For Si3Ge5Sn2 (Imm2), we searched for the share of Ge replaced by P yielding a lattice parameter c of 5.718 Å within 0.005 Å, with each run calculated at the PET-OMAD-S level in UPET. Runs can be carried out only at 0, 4, 10 and 20 %, with no intermediate settings.

At 4 %, the initial run returns 5.708 Å.

This falls below the target, so a second run at 0 % was needed to see which way to proceed, and it gives 5.735 Å.

The target of 5.718 Å lies between the results for the neighbouring settings 0 % and 4 %, but neither result is within the tolerance. The closer of the two is 4 %, with 5.708 Å, and a straight line between the two results reaches the target at about 2.5 %.